At which thickness of a film with (110) faces does the ionisation energy of BP (zinc blende) reach 5.77 eV within 0.01 eV? Determined by calculations with PBEsol in Quantum ESPRESSO 7.5. Calculations can be run at 6.4, 9.6, 12.8 and 16 Å and at no other settings.

Starting at 16 Å, the result is 5.48 eV. With the value from the extreme setting too low, the search moves inward to 9.6 Å, which gives 5.57 eV. The step helped but not enough. Continuing to 6.4 Å gives 5.77 eV. The search is complete after three runs, as this result lies within tolerance.

Below are all runs, in the order they were made.

| thickness (Å) | ionisation energy (eV) |
|---|---|
| 16 | 5.48 |
| 9.6 | 5.57 |
| 6.4 | 5.77 |